Selecting from crystals of space group I4/m by maximum instantaneous d-shell moment

Among 10 crystals of space group I4/m, we look for a maximum instantaneous d-shell moment of 2.06 μB, give or take 0.08 μB. The candidates are calculated one after another using PBEsol+DMFT in w2dynamics. We took structures that had already been relaxed with r2SCAN. The calculations assume a paramagnet at 600 K. From earlier calculations we already know the maximum lasting d-shell moment of each candidate:

| candidate | max. lasting moment of a d shell (μB) |
|---|---|
| CrPd4 | 4.20 |
| CrPt4 | 3.43 |
| CrNi4 | 0.88 |
| Sr2ZrRuO6 | 1.69 |
| CoPt4 | 1.67 |
| Sr2LiRuO6 | 0.47 |
| V5S4 | 0.25 |
| V4N5 | 0.17 |
| Sr2CaRuO6 | 1.44 |
| Ta4NbC4 | 0.13 |

Earlier results give us a hint for crystals of space group I4/m. Those whose maximum lasting d-shell moment is larger mostly have a maximum instantaneous d-shell moment that is larger, so we pick candidates with that in mind.

We start with CoPt4, whose maximum instantaneous d-shell moment comes out as 1.93 μB. The value falls short, so we look for a larger maximum lasting d-shell moment. Sr2ZrRuO6 has 1.69 μB and gives 2.04 μB. That matches the target of 2.06 μB, so this is the crystal we were looking for, found after two runs.